## Finding the strain along [0001] under uniaxial stress that gives Zr3CN (R-3) the transverse strain we want

We want the strain along [0001] under uniaxial stress at which the transverse strain of Zr3CN (R-3) reaches −0.18 %, within 0.04 %, and we find it with PBEsol calculations in the unnamed plane-wave code. The runs are limited to -1.6, -0.8, +0.8 and +1.6 %, and nothing in between.

The first run, at −0.8 %, gives 0.20 %. Right now we are too high. Here the physics helps: a crystal that is stretched in one direction usually shrinks across it. That points us to +1.6 %, which gives −0.40 %. If we draw a straight line through the last two points, it reaches the target near +0.72 %. We run the closest available setting, +0.8 %, and get −0.20 %. Close enough: the result sits within the tolerance, so the search ends here.